**Finding a crystal with a given volume per atom among crystals of space group P-3m1**

The task is to pick, from 12 crystals of space group P-3m1, one with a volume per atom of 20.3 Å³, allowing 0.7 Å³ either way. The volume per atom of each candidate is calculated with PBE+D3(BJ) in VASP, one at a time.

For each candidate we already know the mean atomic mass, as the following table shows.

```
candidate  mean atomic mass (u)
TiHSe2                       52
Y2CF2                        46
MgH2O2                       12
Te                          128
Ca2PtS2                      68
PbAs8                        90
ZnW2Br4                     108
Ga2O3                        37
SrCdCl4                      57
CuI                          95
MoS2                         53
Sr2Sb2O                      87
```

Earlier results for crystals of space group P-3m1 show that those with a higher mean atomic mass mostly have a larger volume per atom. We used this to guide our choice of candidates.

The calculation for SrCdCl4, the first candidate, gives 27.9 Å³. The result is above the target. Following the rule of thumb, we turn to a lower mean atomic mass and try Ga2O3 (37 u), which gives 10.7 Å³. If the result changes linearly with the mean atomic mass through the last two points, the target lies at about 48 u. We therefore take Y2CF2, whose mean atomic mass of 46 u is the closest left, and get 14.6 Å³. The last two results define a straight line, which meets the target at a mean atomic mass of about 59 u. Of the remaining candidates, MoS2 with 53 u is nearest to this, and it gives 16.9 Å³. After four runs, the search ends without a match. The results so far and the rule that guided the search indicate that the crystal we want should have a mean atomic mass between 53 u and 57 u. None of the candidates left untried falls in that range, however. The closest result came from MoS2, at 16.9 Å³.